**Finding the strain along [1-100] under uniaxial stress that gives Al5GaN6 (P31m) a chosen minimum direct gap**

For Al5GaN6 (P31m), we want the strain along [1-100] under uniaxial stress that gives a minimum direct gap of 3.65 eV within 0.01 eV. Calculations with PBE in VASP 6.6.1 settle this. Keep in mind that runs can be done only at -1, -0.5, 0, +0.5 and +1 %.

The first run, at 0 %, gives 3.62 eV. The value is below the target. Since one run gives no direction, we try +0.5 % next, which gives 3.59 eV. A straight line through the two latest results hits the target at about -0.50 %. The closest setting is -0.5 %, with a result of 3.65 eV. That is close enough to the target of 3.65 eV, and the search stops.